At what biaxial strain in the (001) plane does the density of NbW6 (C2/m) come to 16.92 g/cm³, within 0.04 g/cm³? To answer this, we carried out GFN1-xTB calculations with tblite 0.8.0. Only the settings 0, +1, +2 and +3 % are accessible in these calculations.

We started at +1 %, which gives 16.69 g/cm³. Our value is too low. We know that stretching a crystal usually lowers its density, so the next setting to try is 0 %, and it yields 16.92 g/cm³. That result lies within the tolerance, so the search stops after two runs.